## Searching crystals that contain aluminium for a target estimated Vickers hardness

Using PET-OMat-S in UPET 0.3.1, I calculate the estimated Vickers hardness of 11 crystals that contain aluminium one at a time until one gives 4.44 GPa within 0.20 GPa.

I list below the bulk modulus of each candidate, as known from earlier calculations.

| candidate | bulk modulus (GPa) |
|---|---|
| Al2GaInSb3As (Pm) | 47.56 |
| Al2In3As4P (Cm) | 56.93 |
| Al2InSbP2 (I-4m2) | 60.79 |
| Al3GaB2As4P2 (Cm) | 85.54 |
| AlGaPN (Pm) | 101.69 |
| Al3GaSb2As2 (Amm2) | 55.38 |
| Al4GaP5 (R3m) | 80.71 |
| Al4PN3 (Amm2) | 140.26 |
| Al3Ga2Sb4P (R3m) | 51.61 |
| AlIn2Sb3 (I-4m2) | 39.80 |
| Al5GaSb3As3 (P3m1) | 54.94 |

Among crystals that contain aluminium, those with a higher bulk modulus have mostly shown a higher estimated Vickers hardness in earlier results. I relied on this when selecting candidates.

I start with Al3GaSb2As2, whose estimated Vickers hardness comes out at 4.97 GPa. The result is too high. I move to a lower bulk modulus and try Al2GaInSb3As (47.56 GPa), which gives 4.02 GPa. A linear estimate from the last two results points to a bulk modulus near 51.02 GPa. The closest remaining candidate is Al3Ga2Sb4P, at 51.61 GPa, which gives 4.57 GPa. This is the crystal I was looking for.